Using PET-MAD-S 1.6 in UPET 0.3.1, I searched for the biaxial strain in its plane at which WTeSe (single layer) has a film height of 3.48 Å, to within 0.01 Å. The available runs cover -2.4, -1.2, 0, +1.2 and +2.4 % and nothing in between.

Starting at 0 %, I obtain 3.55 Å.

Since the result is too high and one point gives no direction, I add a run at −1.2 %. It gives 3.60 Å.

The linear estimate from the last two points is +1.7 %. I take +1.2 % as the nearest available setting. It gives 3.51 Å.

From a straight line through the last two runs I expect the target near +2.0 %, so I go to +2.4 %, the closest available. The result is 3.48 Å.

So the answer is +2.4 %, where the value is 3.48 Å, close enough to 3.48 Å. I needed four runs.